### Strain along [0001] under uniaxial stress that gives K2CO3 (P6_3/mmc) the wanted minimum direct gap

For K2CO3 (P6_3/mmc), the minimum direct gap depends on the strain along [0001] under uniaxial stress. This search finds the strain along [0001] under uniaxial stress that gives a minimum direct gap of 3.19 eV, within 0.01 eV. The calculations are done with PBE in Quantum ESPRESSO 7.5. The available settings are limited to -3, -1.5, 0, +1.5 and +3 %.

At 0 %, the first run gives 3.31 eV. This value is too high. A single run does not show which direction lowers it. A second run is therefore made at −3 %. It gives 3.44 eV. The linear estimate through the two latest points is +2.8 %. Rounded to an available setting, this is +3 %. The calculation there gives 3.19 eV. The target of 3.19 eV is reached within the tolerance. The search stops after three runs.